For Cd4TeSeS2 (Pm), the pressure is varied until the lattice parameter b comes to 4.226 Å within 0.002 Å. Runs use GPAW 26.7.0 with PBEsol. Runs are possible only at 0, 0.5, 1, 1.5 and 2 GPa.

A first run at 0 GPa yields 4.274 Å. So far the value is too high. Given that pressure usually shortens the lattice parameters, 1 GPa is run next and produces 4.248 Å. A straight line through the last two runs reaches the target at about 1.85 GPa. The nearest available setting, 2 GPa, gives 4.225 Å. The tolerance is met, which completes the search after three runs.